For ZrHfCN (Cm), we look for the biaxial strain in the (010) plane at which the density equals 9.73 g/cm³ within 0.01 g/cm³. Each run uses CHGNet 0.3.0 in the chgnet package. We can run the calculation only at 0, +1, +2 and +3 %.

The search opens with a run at 0 %. It yields 9.91 g/cm³.

So far the value is too high. Given that stretching a crystal usually lowers its density, the search turns to +2 %, where the calculation yields 9.72 g/cm³. This lies within the tolerance, and the search ends after two runs.